## Finding a crystal with a given density among crystals that contain nitrogen

Using UPET with PET-OMat-S+D3(BJ), we calculate the density of 11 crystals that contain nitrogen one at a time, until one reaches 3.2 g/cm³ within 0.1 g/cm³. The candidates and their known mean atomic masses are as follows.

<table>
<tr><th>candidate</th><th>structure</th><th>mean atomic mass (u)</th></tr>
<tr><td>Zr3Si2GeN8</td><td>C2</td><td>36.75</td></tr>
<tr><td>ScAlN2</td><td>Cmmm</td><td>24.99</td></tr>
<tr><td>Ta3B3N8</td><td>Pm</td><td>49.10</td></tr>
<tr><td>GaInN2</td><td>Pmc2_1</td><td>53.14</td></tr>
<tr><td>MoN2</td><td>P6_3/mmc</td><td>41.32</td></tr>
<tr><td>YSc5GaN7</td><td>Cm</td><td>34.39</td></tr>
<tr><td>Sc2GaInN4</td><td>Pmm2</td><td>41.31</td></tr>
<tr><td>Sc3In2N5</td><td>R-3m</td><td>43.45</td></tr>
<tr><td>Zr3HfSi2N8</td><td>Pm</td><td>44.31</td></tr>
<tr><td>Sc4GaInN6</td><td>C2/m</td><td>37.37</td></tr>
<tr><td>Si2GeN4</td><td>P2_1/m</td><td>26.40</td></tr>
</table>

Guiding the search is a trend seen earlier in crystals that contain nitrogen, whose members with a higher mean atomic mass mostly show a higher density.

1. First up is GaInN2: 6.5 g/cm³.
2. With the result too high, we turn to Si2GeN4, which has a lower mean atomic mass (26.40 u). Result: 4.0 g/cm³.
3. Above target, so we choose a lower mean atomic mass. ScAlN2 (24.99 u) gives 3.2 g/cm³.

That matches the target of 3.2 g/cm³, and the search among crystals stops here.